This search runs through 10 crystals of the Cu3Au type one by one. It stops at an elastic constant C12 of 125.62 GPa, within 7.00 GPa. All calculations use MACE-MPA-0 in MACE.

Each candidate has a volume per atom from earlier calculations. These are listed below.

| candidate | volume per atom (Å³) |
|---|---|
| NiPt3 | 14.62 |
| LuAl3 | 18.47 |
| LuIn3 | 24.30 |
| Cu3Ag | 13.58 |
| TiRh3 | 14.41 |
| YIn3 | 25.13 |
| Fe3Pd | 12.99 |
| Ru3W | 14.58 |
| LuGa3 | 18.64 |
| ZrAl3 | 17.15 |

The choice is guided by earlier results for crystals of the Cu3Au type. There, a larger volume per atom usually means a lower elastic constant C12.

First up: LuGa3, with a calculated elastic constant C12 of 47.53 GPa. This undershoots. The search turns to Cu3Ag, whose volume per atom is smaller at 13.58 Å³. The result is 102.92 GPa. Too low. Fe3Pd, with a smaller volume per atom of 12.99 Å³, comes next. It yields 130.17 GPa. This is the crystal that was looked for. The search took three runs.